# Matching a wanted Debye temperature across crystals of space group R3m that contain iodine

Which of 9 crystals of space group R3m that contain iodine has a Debye temperature of 124.1 K, within 6.0 K? The Debye temperature is calculated with PBEsol in VASP, one candidate at a time. For all candidates, the mean atomic mass is known in advance:

| candidate | mean atomic mass (u) |
|---|---|
| CuAuI2 | 128.6 |
| Mg2AsI | 62.6 |
| BaSrIN | 91.5 |
| AgAuI2 | 139.7 |
| Rb2IBrO6 | 47.4 |
| AgBiPI | 118.7 |
| RbIO3 | 52.1 |
| LiAuI2 | 114.4 |
| K2IBrO6 | 38.1 |

Earlier results for crystals of space group R3m that contain iodine show that those with a higher mean atomic mass mostly have a lower Debye temperature. This guides the choice of the next candidate. For the first candidate, Mg2AsI, the result is 176.8 K. Too high, so we move to a higher mean atomic mass. For BaSrIN, with 91.5 u, the result is 220.4 K. The step to BaSrIN went the wrong way, contrary to the rule of thumb. The mean atomic mass is only part of the picture. We are above the target, so the next crystal should have a higher mean atomic mass. CuAuI2 fits, with 128.6 u, and gives 125.5 K. This crystal is the one sought, and the search ends.